To find the strain along [0001] under uniaxial stress at which MgO (P6_3/mmc) has a volume per atom of 10.83 Å³ within 0.01 Å³, runs at several settings are calculated with LDA in GPAW 26.7.0. Calculations are available only at 0, +0.75, +1.5 and +2.25 %.

Starting at 0 %, the result is 10.70 Å³. The value found up to this point is too low. Stretching a crystal usually gives it more volume, so the search moves to +0.75 %, where the result is 10.75 Å³.

The last two runs, joined by a straight line, point to about +1.95 %. The nearest setting on offer is +2.25 %. It gives 10.83 Å³. This meets the target of 10.83 Å³ within the tolerance, which ends the search.